Task for SrSe (rock salt): tune the pressure until the band gap hits 1.746 eV, within 0.010 eV. All runs use PBE+SOC in Elk 10.4.9. Before these calculations, another method, PBEsol, relaxes the crystal structures. The setup allows runs at 0, 2, 4 and 6 GPa and at no other settings.

The run at 0 GPa gives 2.026 eV. Since the first run already uses an extreme setting and its value is too high, the search can only move one way. 4 GPa is next and gives 1.835 eV. The linear estimate from the last two runs points to 5.9 GPa. We run at 6 GPa, the closest setting we have, and get 1.747 eV. That is within the tolerance. The search takes three runs in total.